Locating the biaxial strain in the (001) plane that yields the required density in AlCu3 (Pmmn)

The density of AlCu3 (Pmmn) is calculated at several values of biaxial strain in the (001) plane with r2SCAN in VASP, until it reaches 7.65 g/cm³ to within 0.01 g/cm³. Runs can be carried out at -3, -2, -1 and 0 %, and nowhere in between.

The initial calculation, at -1 %, returns 7.58 g/cm³. At this stage the result is too low. It is known that stretching a crystal usually lowers its density, so the search moved to -3 %, which gave 7.74 g/cm³. The last two runs, joined by a straight line, reach the target at approximately -1.9 %. The next run is therefore at -2 %, which gives 7.66 g/cm³. As this is within the tolerance around the target, the search ends.